**The biaxial strain in the (0001) plane at which BaAlSiH (P3m1) reaches the band gap I was after**

For BaAlSiH (P3m1), I searched for the biaxial strain in the (0001) plane that sets its band gap to 0.702 eV, within 0.004 eV, using PBE in VASP. The settings available to me were limited to -1, -0.5, 0, +0.5 and +1 %.

My first run, at 0 %, gives 0.720 eV. Since the value is too high and one run cannot show the direction, I added a run at +1 %. It gives 0.682 eV. A straight line through the last two runs reaches the target at about +0.47 %. The nearest setting available is +0.5 %, and it gives 0.699 eV. That is close enough to the target of 0.702 eV, so the search ends after three runs.